Our goal is a volume per atom of 18.2 Å³, within 0.7 Å³, among 14 crystals of space group R-3m. We run PBEsol in VASP 6.6.1 on one candidate at a time.

The following table gives the known mean atomic mass for each candidate.

```
candidate    mean atomic mass (u)
GeBi2Te2Se2                   129
Bi2Te3                        160
GeSnS2                         64
Li3PdRu3O8                     37
Al6Ni                          32
Li2Cr3SO8                      24
Ni3Sn2P2                       68
Zr2Al4C5                       32
YHg                           145
Fe3Ni4Pt                       75
AlAg4                          92
Sc4VN5                         30
Mg3ZnO4                        25
Al2FeCo4W                      66
```

Earlier results for crystals of space group R-3m show that those with a higher mean atomic mass mostly have a larger volume per atom. We use this to guide the choice. The search begins with Mg3ZnO4. Its volume per atom is 9.4 Å³. To bring the result up, we choose Fe3Ni4Pt, whose mean atomic mass of 75 u is higher. Its result is 11.4 Å³. The value is below the target, so we go to a higher mean atomic mass. AlAg4, with 92 u, gives 16.4 Å³. That is too low, so we move to a crystal with a higher mean atomic mass: GeBi2Te2Se2, at 129 u. It gives 27.5 Å³. After four runs, the search ends without a match. Going by the results so far and the rule we used to choose candidates, the crystal we want should have a mean atomic mass between 92 u and 129 u, but none of the untried candidates falls in that range. The closest result was the one for AlAg4, at 16.4 Å³.